We search 9 crystals of space group P2/m for a maximum zone-centre phonon frequency without LO shift of 192.6 cm⁻¹ within 20.0 cm⁻¹, running PET-MAD-S 1.6 in UPET 0.3.1 on one candidate after another. We already know the bulk modulus of each candidate from earlier calculations, listed here.

\begin{tabular}{lr}
\hline
candidate & bulk modulus (GPa) \\
\hline
ZrTa2Mo3C6 & 268.3 \\
Ti2NbSi2Ge & 125.8 \\
AgMo3 & 197.4 \\
ReW3 & 243.4 \\
GeBiTe2 & 48.9 \\
Y6ScGaN8 & 158.2 \\
ZrWMo2N4 & 288.6 \\
BaSrSi4 & 51.4 \\
Pb2SeS & 51.8 \\
\hline
\end{tabular}

Earlier results show a trend within crystals of space group P2/m. A higher bulk modulus mostly comes with a higher maximum zone-centre phonon frequency without LO shift, which points to the next candidate. The first calculation, for AgMo3, returns a maximum zone-centre phonon frequency without LO shift of 253.7 cm⁻¹. To bring the value down, we pick a crystal with a lower bulk modulus, Y6ScGaN8 at 158.2 GPa. It gives 595.2 cm⁻¹. Y6ScGaN8 breaks the rule of thumb and moves the value away from the target. Other factors besides bulk modulus clearly matter, so the search proceeds. To bring the value down, we pick a crystal with a lower bulk modulus, GeBiTe2 at 48.9 GPa. It gives 111.7 cm⁻¹. Fitting a straight line to the last two points gives a bulk modulus of roughly 67.2 GPa. Of the remaining crystals, Pb2SeS comes closest at 51.8 GPa. It yields 200.9 cm⁻¹. This crystal meets the target of 192.6 cm⁻¹, so the search ends after four runs.